The biaxial strain in the (001) plane at which the mean nearest-neighbour distance of Ti3Cu4 (I4/mmm) equals 2.5423 Å within 0.0030 Å is sought. Calculations are carried out with PBEsol in Quantum ESPRESSO 7.5. The available settings are limited to -2.4, -1.2, 0, +1.2 and +2.4 %, and no runs are possible at other values.

The first run is made at -2.4 % and gives 2.5306 Å. The value obtained so far is too low. Since stretching a crystal usually moves its atoms apart, the next run is made with 0 %, which gives 2.5587 Å. A linear estimate places the target at about -1.4 %. Since -1.2 % is the nearest setting available, the next run is made there, with a result of 2.5437 Å. The search is complete after three runs: the setting -1.2 % gives 2.5437 Å, which meets the target of 2.5423 Å.